Screening of films with (100) faces that contain sulfur for a target electron affinity

Among 17 films with (100) faces that contain sulfur, one with an electron affinity of 4.445 eV (tolerance 0.100 eV) is sought. Each candidate is calculated in turn at the PBEsol level in VASP 6.6.1. Values of band gap for each candidate, from earlier calculations, are listed below.

```
candidate	crystal structure	film	band gap (eV)
Zn4CdSe4S(100)	Imm2	4.0 Å	2.348
MgZn4S5(100)	I-4	12.8 Å	1.650
Cd5TeSe2S2(100)	Imm2	4.3 Å	2.016
RbAuS(100)	Cmcm	13.2 Å	1.851
CdHg4S5(100)	Imm2	8.3 Å	0.868
Bi2SO2(100)	Pnnm	5.7 Å	1.118
Zn3TeSeS(100)	Imm2	8.1 Å	1.538
Ag2GeS3(100)	Cmc2_1	11.7 Å	1.072
RbLiS(100)	P4/nmm	13.1 Å	2.315
Cd3TeSeS(100)	Imm2	6.5 Å	1.241
Na2LiH3S3(100)	–	11 Å, Li at the surface	3.031
Zn2CdSeS2(100)	Imm2	5.9 Å	1.888
Ag3AsS4(100)	Pmn2_1	11.6 Å	0.923
Pb2SeS(100)	Pmn2_1	4.3 Å	1.591
Ti4SO7(100)	–	12 Å, S at the surface	1.484
Ga2SeS(100)	Pmn2_1	5.6 Å	0.337
CuAgS(100)	Cmcm	5.8 Å	1.639
```

Earlier results show that electron affinities of films with (100) faces that contain sulfur mostly fall as their band gaps rise. The choice of candidates follows this. Starting with Cd3TeSeS(100), the result is 4.108 eV. Below target. Next is Bi2SO2(100), with a smaller band gap (1.118 eV). Result: 4.132 eV. The result falls short of the target. The next candidate has a smaller band gap: Ag3AsS4(100) (0.923 eV), which gives 4.701 eV. A linear estimate from the last two results gives a band gap of roughly 1.011 eV. The closest remaining candidate is Ag2GeS3(100) (1.072 eV), with a result of 4.526 eV. This crystal is the one sought, and the search ends.